Here it is shown how the pressure can be found at which the volume per atom of HfPbCO (P3m1) equals 17.731 Å³ to within 0.100 Å³. Each run is a calculation with rev-vdW-DF2 in VASP. Runs are restricted to a fixed set of settings, namely 0, 1.5, 3 and 6 GPa.

The first run is made at 3 GPa, and a value of 17.924 Å³ is obtained.

A value that is too high has been obtained. As pressure lowers the volume per atom, the next run is made at 6 GPa. This run yields 17.404 Å³.

Settings 3 GPa and 6 GPa are neighbours, and their results enclose the target, 17.731 Å³. Neither of them is close enough, so the search ends without a match. The best result, 17.924 Å³, is given by 3 GPa. By linear interpolation, the target would be reached at about 4.1 GPa.